## Search among crystals that contain germanium for a given effective electron mass

The question is which of 17 crystals that contain germanium has an effective electron mass of 0.48 mₑ, within 0.04 mₑ. The effective electron mass is calculated for one candidate at a time with r2SCAN in GPAW.

Listed below is the minimum direct gap of every candidate, as obtained in earlier calculations.

```
candidate           minimum direct gap (eV)
SiGeO4 (F-43m)                         4.96
MgGeN2 (P3m1)                          0.59
MgGe3O7 (C2)                           3.76
Mg3ZnSi2Ge2N8 (P1)                     3.95
Si2GeCO8 (C2)                          5.40
NaGeI3 (R3m)                           1.25
TiGeSn2Se4S4 (C2)                      1.35
Si2Ge3Sn (Cc)                          0.80
K2GeF6 (Fm-3m)                         7.26
Sc2ZnGeO6 (P-6m2)                      0.54
Li4SiGeS6 (P1)                         3.11
TiSi2GeO8 (Immm)                       2.14
AlGeP (P3m1)                           1.43
MgCu2GeSe4 (I-42m)                     0.45
Sc2SiGeO7 (Cm)                         5.18
Si3GeO8 (P3)                           5.58
SiGe (P2_1/m)                          0.87
```

For crystals that contain germanium, earlier results point to a link: a larger minimum direct gap usually comes with a larger effective electron mass. The search uses this as a guide.

1. Starting with MgGe3O7, the calculation gives 0.32 mₑ.
2. With the result too low, Mg3ZnSi2Ge2N8 is chosen for its larger minimum direct gap of 3.95 eV. It yields 0.30 mₑ.
3. Moving away from the target, the result for Mg3ZnSi2Ge2N8 goes against the rule of thumb, and the minimum direct gap is evidently not all that counts. The search goes on. With the result too low, SiGeO4 is chosen for its larger minimum direct gap of 4.96 eV. It yields 0.49 mₑ.

With this result, the crystal sought has been found.